Target: a maximum zone-centre phonon frequency without LO shift of 345.06 cm⁻¹, within 30.00 cm⁻¹, among 17 crystals with the zinc-blende structure. Calculations run one candidate at a time, with PBE in Quantum ESPRESSO 7.5. Bulk modulus of each candidate, from earlier calculations:

```
candidate,bulk modulus (GPa)
SiGe,73.7
TiC,164.7
CuCl,49.1
ZnO,130.7
MgO,114.1
BeS,93.2
BSb,98.0
GePb,35.5
NbC,206.4
BN,371.8
CuI,38.0
RbF,17.4
SnC,122.4
GeC,164.9
MgS,55.6
CdSe,44.9
BP,161.8
```

For crystals with the zinc-blende structure, earlier calculations found a higher maximum zone-centre phonon frequency without LO shift mostly where the bulk modulus is higher. The next candidate is picked on that basis.

A first calculation for SiGe gives 398.90 cm⁻¹. Since the value is too high, MgS is tried next for its lower bulk modulus of 55.6 GPa. It gives 325.43 cm⁻¹. Close enough to 345.06 cm⁻¹, so this crystal is the one looked for.